**Adjusting the number of layers to reach a target ionisation energy in MoS2 (P6_3/mmc)**

The task was to determine the number of layers that brings the ionisation energy of MoS2 (P6_3/mmc) to 5.51 eV within 0.02 eV. I used SCAN in VASP for this. The calculations used crystal structures that had previously been relaxed with PBE+D3(BJ). The calculations can only be carried out at 1, 2, 3 and 4 layers, so the answer is limited to these settings.

At 4 layers, the first calculation gave 5.46 eV.

3 layers was tried next, because the first run, made at the end of the range of settings, gave a value that was too low and left candidates on one side only. It gave 5.51 eV.

With this result the target is met within the tolerance, after two runs.